The question is at what biaxial strain in the (100) plane the band gap of Al2SiO5 (Pnma) reaches 6.048 eV, to within 0.010 eV. It is answered by calculations with r2SCAN in VASP 6.6.1. Runs can only be done at -0.8, 0, +0.8 and +1.6 %. Nothing in between is available.

A first calculation at 0 % comes out at 5.964 eV. The result falls short of the target, but one run alone says nothing about the direction, so +0.8 % is tried next and gives 5.876 eV.

Drawing a straight line through the last two points puts the target near -0.76 %. We run the nearest available setting, -0.8 %, and get 6.043 eV. Inside the tolerance, so no further runs are needed. Three runs in all.

The runs above are tabulated here in the sequence they were done.

```
strain (%)  band gap (eV)
0                   5.964
0.8                 5.876
-0.8                6.043
```